The aim is to find, among 9 crystals that contain gallium, a crystal with a minimum direct gap of 0.361 eV, accepted within 0.070 eV. Each candidate is calculated separately with PBE, using VASP.

The following table gives the mean nearest-neighbour distance of the candidates, as obtained in earlier calculations.

```json
[
  {"candidate": "Al2GaSb3", "structure": "Imm2", "mean nearest-neighbour distance (Å)": 2.694},
  {"candidate": "SrGaSnH", "structure": "P3m1", "mean nearest-neighbour distance (Å)": 2.202},
  {"candidate": "Ga3AlN4", "structure": "P-43m", "mean nearest-neighbour distance (Å)": 1.931},
  {"candidate": "YAl2GaN4", "structure": "I4/mmm", "mean nearest-neighbour distance (Å)": 2.043},
  {"candidate": "YGaO3", "structure": "P3m1", "mean nearest-neighbour distance (Å)": 2.004},
  {"candidate": "Sc4GaInN6", "structure": "C2/m", "mean nearest-neighbour distance (Å)": 2.227},
  {"candidate": "LuGaO3", "structure": "I4/mcm", "mean nearest-neighbour distance (Å)": 2.014},
  {"candidate": "MgGa2O4", "structure": "Imma", "mean nearest-neighbour distance (Å)": 1.935},
  {"candidate": "AlGa2InO6", "structure": "P-3m1", "mean nearest-neighbour distance (Å)": 1.984}
]
```

For crystals that contain gallium, earlier results indicate that the minimum direct gap is mostly smaller where the mean nearest-neighbour distance is larger. The search uses this to decide which candidate to try. For the first candidate, YGaO3, the calculation gives 1.158 eV. To bring the value down, the next candidate should have a larger mean nearest-neighbour distance. The choice is SrGaSnH, at 2.202 Å, which gives 0.379 eV. With this result inside the tolerance, the crystal is identified, and the workflow stops after two runs.